The question here is at which strain along [100] under uniaxial stress the transverse strain of MnFeNiPt (Pmmm) reaches -0.738 %, within 0.200 %, and we answer it with PET-OMat-S calculations in UPET. The settings open to us are -3, -1.5, +1.5 and +3 %, and no runs are possible in between.

Starting from +3 %, the result is -1.719 %.

Our current value is too low. Physics points the way here: a crystal that is stretched in one direction usually shrinks across it. Following that, we moved to +1.5 % and obtained -0.814 %. This meets the tolerance, and the search is finished.